At what biaxial strain in the (0001) plane does the volume per atom of CrTe (NiAs type) reach 22.334 Å³, within 0.030 Å³? Calculations with PBE in VASP answer this. Each run must use one of the listed settings. These are -1, 0, +1 and +2 %.

First try: +2 %. This gives 22.489 Å³.

Here the result is too high. It is known that stretching a crystal usually gives it more volume. Following this, we try 0 %. It yields 22.158 Å³.

The linear estimate from the last two runs is +1.1 %. Nearest to that is +1 %, which gives 22.323 Å³.

That is close enough to 22.334 Å³. The search stops after three runs.